Value of the thickness of a film with (110) faces for a chosen surface energy in GePb (zinc blende)

The surface energy of GePb (zinc blende) should reach 0.498 J/m², within 0.004 J/m². The thickness of a film with (110) faces needed for this is found from PBE calculations in GPAW. Calculations are available only at the following settings: 4.5, 6.8, 9.1 and 11.4 Å.

Starting at 4.5 Å, the value comes out as 0.408 J/m². Because the first setting lay at the limit of the range and the value came out too low, only one side is left to search. The run at 9.1 Å gives 0.497 J/m². The target of 0.498 J/m² is thus met within the tolerance, and the search stops here.